Here the pressure is varied until the band gap of Al2SbP (R3m) lies within 0.010 eV of 0.292 eV. Every run uses PBEsol and the program SIESTA. Runs are available at 0, 2, 4 and 6 GPa only, so the answer must be sought among these settings.

We begin at 0 GPa and obtain 0.394 eV. The opening run, at an extreme setting, gave too high a value. That leaves settings on a single side. Next is 4 GPa, with a result of 0.293 eV. The value is now close enough to 0.292 eV, and no further runs are needed.